This entry searches 12 crystals that contain silicon for one with a maximum zone-centre phonon frequency without LO shift of 841.70 cm⁻¹, within 20.00 cm⁻¹. Candidates are calculated one by one with MACE-MPA-0 in MACE 0.3.16.

The table below gives the mean nearest-neighbour distance of every candidate. These values come from earlier calculations.

| candidate | structure | mean nearest-neighbour distance (Å) |
|---|---|---|
| Fe2Co4SiPb | R-3m | 2.375 |
| SiC | wurtzite | 1.901 |
| ZrNiPtSi2 | I-4m2 | 2.453 |
| Hf3Si3N8 | R-3m | 1.899 |
| Co4NiSi10 | C2/m | 2.318 |
| ZrTiSi2 | P2_1/m | 2.530 |
| Ta2NiPtSi2 | P2_1/m | 2.425 |
| TiTa2Si4Ge2 | C2 | 2.584 |
| Co2PdIrSi8 | P4/mmm | 2.349 |
| Hf3Nb2SiN6 | P-3m1 | 2.168 |
| Ti4SiGe3 | Cm | 2.572 |
| Li4SiCO6 | C2 | 1.620 |

For crystals that contain silicon, earlier results indicate that the maximum zone-centre phonon frequency without LO shift is mostly lower where the mean nearest-neighbour distance is larger. The search uses this to decide which candidate to try.

First candidate: Co2PdIrSi8, with 348.36 cm⁻¹. This is too low. The next candidate is Hf3Si3N8, whose mean nearest-neighbour distance is smaller, at 1.899 Å. It gives 840.56 cm⁻¹. That matches 841.70 cm⁻¹. Search done after two runs.